**Adjusting pressure to set the volume per atom of Li2Mg2CO (R3m)**

The question is at which pressure the volume per atom of Li2Mg2CO (R3m) equals 11.101 Å³, to within 0.040 Å³. It is answered by PBEsol calculations carried out in VASP. Runs are available only at the following settings: 0, 1.5, 3, 4.5 and 6 GPa.

Starting at 0 GPa, the result is 11.296 Å³. Because pressure lowers the volume per atom, and the value obtained so far is too high, the search moves to 1.5 GPa. This run gives 11.087 Å³. This meets the target within the tolerance, which concludes the search.